What share of Ta replaced by Nb brings NaLiTa2O6 (R3) to the wanted lattice parameter c

The task is to find the share of Ta replaced by Nb at which NaLiTa2O6 (R3) has a lattice parameter c of 13.749 Å, to within 0.003 Å. The lattice parameter c is calculated with PBEsol in VASP. We are restricted to runs at 0, 25, 50, 75 and 100 %.

A first run is made at 100 %, and it gives 13.799 Å. Next comes 50 %, which gives 13.765 Å. It is chosen because the first run, made at the extreme setting, gave a value that was too high, so only settings on the opposite side are left to try.

From a straight line through the two latest points, the target should be near 26 %. At 25 %, the nearest possible setting, we get 13.749 Å. The search is therefore complete after three runs, with the result within the tolerance.